Adjusting biaxial strain in the (0001) plane to reach a target mean nearest-neighbour distance for SiC (P6_3mc)

Calculations with Tersoff in LAMMPS 22 Jul 2025 are used to find the biaxial strain in the (0001) plane that gives SiC (P6_3mc) a mean nearest-neighbour distance of 1.8746 Å, with a tolerance of 0.0020 Å. Runs are available at -2, -1, 0, +1 and +2 % and at no intermediate or further settings.

The first calculation is done at 0 % and gives 1.8876 Å.

Because stretching a crystal usually moves its atoms apart, a value that is too high indicates which side to search. The next setting was −2 %, and the result was 1.8609 Å.

A straight line through the last two runs reaches the target at about −1.0 %. The nearest available setting is −1 %, which gives 1.8741 Å.

The result is within the tolerance, which ends the search. In total, three runs were needed.

The table below lists all runs described above in the order in which they were carried out.

```
strain (%),mean nearest-neighbour distance (Å)
0,1.8876
-2,1.8609
-1,1.8741
```